Here the biaxial strain in the (001) plane is varied until the calculated strain normal to the plane of Ba2YInSe5 (Cmc2_1) lies within 0.1 % of 1.0 %. All runs use r2SCAN in VASP. The available settings are -1, -0.5, +0.5 and +1 %, and runs at any other setting are not possible.

The first run, at −0.5 %, gives 0.5 %. It is known that a crystal that is stretched in a plane usually gets thinner across it. With the value so far too low, the workflow continues on the side this indicates and calculates −1 %, which yields 1.0 %. This meets the target within the allowed tolerance, and the search ends with two runs in total.